Which of 13 crystals that contain antimony has a maximum zone-centre phonon frequency without LO shift of 293.00 cm⁻¹, within 6.00 cm⁻¹? I calculated the maximum zone-centre phonon frequency without LO shift for one candidate at a time, using r2SCAN+rVV10 in VASP 6.6.1.

Earlier calculations already give the volume per atom of every candidate. They are listed below.

| candidate | volume per atom (Å³) |
|---|---|
| GaInSb2 (P3m1) | 31.67 |
| Sb2Te3 (R-3m) | 32.96 |
| BiSb3Te2Se4 (Cm) | 29.54 |
| AlBiSb2 (P-4m2) | 35.59 |
| Sb2Se3 (R-3m) | 27.17 |
| ScSbTeSe2 (R3m) | 27.36 |
| AlSb (wurtzite) | 29.32 |
| Sb2S3 (R-3m) | 24.31 |
| BSbN2 (P-3m1) | 13.99 |
| GaIn3Sb4 (P-43m) | 33.15 |
| InSb (wurtzite) | 34.77 |
| BiSbTe2S (R3m) | 30.92 |
| InAlSb2 (P-4m2) | 31.89 |

For crystals that contain antimony, earlier results show a lower maximum zone-centre phonon frequency without LO shift mostly in those with a larger volume per atom. The search follows this.

For GaIn3Sb4, the first candidate, the result is 194.17 cm⁻¹. Too low. I moved to a smaller volume per atom with BiSb3Te2Se4 (29.54 Å³), which gives 188.20 cm⁻¹. Contrary to expectation from volume per atom, the result for BiSb3Te2Se4 lies further from the target. The search continues with another candidate. Since the value is too low, the next choice is Sb2Se3, whose volume per atom is smaller at 27.17 Å³. The result is 211.11 cm⁻¹. The result is below the target, so I took Sb2S3, with a smaller volume per atom of 24.31 Å³. It gives 293.12 cm⁻¹. This crystal is the one being sought, so the search ends after four runs.